## Tuning the density of CuAgAuSn (P3m1) by biaxial strain in the (0001) plane

Target: a density of 10.79 g/cm³ (within 0.01 g/cm³) for CuAgAuSn (P3m1). The biaxial strain in the (0001) plane is varied and each setting is calculated with PBEsol in VASP. Calculations are available only at -3, -2, -1 and 0 %.

Starting at 0 %, the run gives 10.55 g/cm³. The last result is too low. As stretching a crystal usually lowers its density, the next candidate is -2 %, whose run gives 10.75 g/cm³. The last step went the right way but not far enough, so -3 % is next. It gives 10.79 g/cm³. This value is close enough to 10.79 g/cm³, so no further runs are needed. Total: three runs.